**Mo2TeSe2S (P3m1): setting the minimum optical phonon frequency by adjusting the shear strain between [11-20] and [0001]**

You wanted to know what shear strain between [11-20] and [0001] brings the minimum optical phonon frequency of Mo2TeSe2S (P3m1) to 30.5 cm⁻¹, give or take 0.4 cm⁻¹. I ran PBE+D3(BJ) calculations in VASP 6.6.1 to find out. We can run at 0, +2.25, +4.5 and +6.75 %, but not at anything in between or beyond those.

Starting at 0 %, I obtained 31.5 cm⁻¹. The first run used a setting at one end of the range, and its result was too high. That leaves only the settings on one side, so I tried +2.25 % next, which gave 30.4 cm⁻¹. That falls within the tolerance, so no further runs were needed.